This section determines, by LDA calculations in SIESTA, the biaxial strain in the (10-10) plane that brings the volume per atom of LiAg2H6 (P321) to 8.71 Å³ within 0.03 Å³. The set of permitted settings is restricted to -3, -1.5, 0, +1.5 and +3 %.

A first calculation at 0 % returns 8.54 Å³. The setting +3 % is chosen next, since the value so far is too low and stretching a crystal usually gives it more volume. The calculation at +3 % gives 8.87 Å³. Assuming a straight line through the last two results, the target lies near +1.5 %. The run is made at the closest available setting, +1.5 %, and gives 8.70 Å³. The value at +1.5 %, 8.70 Å³, satisfies the target of 8.71 Å³.